To determine which of 10 titanium vacancies has a defect formation energy of 2.027 eV (tolerance 0.100 eV), successive PET-OMAD-S calculations were performed in UPET 0.3.1, one candidate at a time.

For reference, the previously calculated outward shift of the neighbours of each candidate is given in the table.

| candidate | crystal structure | defect | mean outward shift of neighbours (Å) |
|---|---|---|---|
| TiNb2CN2 | P-3m1 | Ti vacancy, cell of 23 atoms | 0.076 |
| ZrTiH2 | Pmmm | Ti vacancy, cell of 31 atoms | −0.076 |
| TiAs | P6_3/mmc | Ti vacancy, cell of 31 atoms | −0.088 |
| HfTi3CN | Amm2 | Ti vacancy (next to 1 C and 2 N), cell of 23 atoms | 0.107 |
| HfTiSi4 | Amm2 | Ti vacancy, cell of 29 atoms | −0.083 |
| TiAl3 | I4/mmm | Ti vacancy, cell of 35 atoms | −0.023 |
| Ti3IrSi4 | Pm | Ti vacancy (site 1 of 3), cell of 31 atoms | −0.150 |
| Ti3Hg | Pm-3n | Ti vacancy, cell of 31 atoms | −0.009 |
| Ti2VCN2 | P3m1 | Ti vacancy (next to 6 N), cell of 23 atoms | 0.056 |
| Ti2CO | R-3m | Ti vacancy, cell of 27 atoms | 0.074 |

The selection relied on a trend seen in earlier results for titanium vacancies, in which a larger outward shift of the neighbours usually accompanies a higher defect formation energy. The search started with the Ti vacancy in HfTi3CN, yielding 3.889 eV. To lower the value, a candidate with a smaller outward shift of the neighbours was selected. The Ti vacancy in Ti3Hg, with −0.009 Å, gave 2.094 eV. This crystal thus satisfies the target of 2.027 eV and concludes the search.